# Target ionisation energy: candidates among films with (010) faces that contain phosphorus

Which of 11 films with (010) faces that contain phosphorus has an ionisation energy of 5.797 eV, within 0.030 eV? We calculate the ionisation energy one candidate at a time with PBEsol in GPAW 26.7.0.

Earlier calculations give the mean nearest-neighbour distance of each candidate:

| candidate | crystal structure | film | mean nearest-neighbour distance (Å) |
|---|---|---|---|
| Al4As3P(010) | Cm | 4.0 Å | 2.36 |
| AlB3As2P2(010) | Cm | 8.5 Å | 2.03 |
| In6AsP5(010) | Cm | 6.3 Å | 2.53 |
| Al6As5P(010) | Cm | 18.0 Å | 2.42 |
| Al2In3As2P3(010) | Cm | 8.2 Å | 2.42 |
| Al4SbAs2P(010) | Cm | 4.1 Å | 2.39 |
| Ge2PNO(010) | Cc | 12.4 Å | 1.90 |
| Al3As2P(010) | Imm2 | 17.9 Å | 2.40 |
| Al5As3P2(010) | Cm | 4.0 Å | 2.34 |
| In3As2P(010) | Imm2 | 12.8 Å | 2.57 |
| In4AsP3(010) | Cm | 10.5 Å | 2.53 |

Candidates are chosen using a trend seen in earlier results for films with (010) faces that contain phosphorus. Those with a larger mean nearest-neighbour distance mostly show a lower ionisation energy.

Starting with Al4SbAs2P(010), we obtain 5.596 eV.

This is too low, so the next candidate has a smaller mean nearest-neighbour distance: Al5As3P2(010), with 2.34 Å. It gives 5.801 eV.

Al5As3P2(010) meets the target with 5.801 eV, after two runs.